It is to be determined at which pressure the band gap of MgZnSnO4 (Imma) reaches 1.58 eV, within 0.01 eV. This is answered by calculations with PBEsol in VASP. Runs are restricted to the settings 0, 1.5, 3 and 6 GPa.

The first run is made at 0 GPa and gives 1.45 eV. Because the first run was placed at the end of the available range and its value was too low, the search is restricted to the settings on one side. The next run uses 1.5 GPa, and 1.48 eV is obtained. A linear estimate places the target at about 6.5 GPa. Since 6 GPa is the nearest setting available, the next run is made there, with a result of 1.58 eV. With this result inside the tolerance, the search is complete after three runs.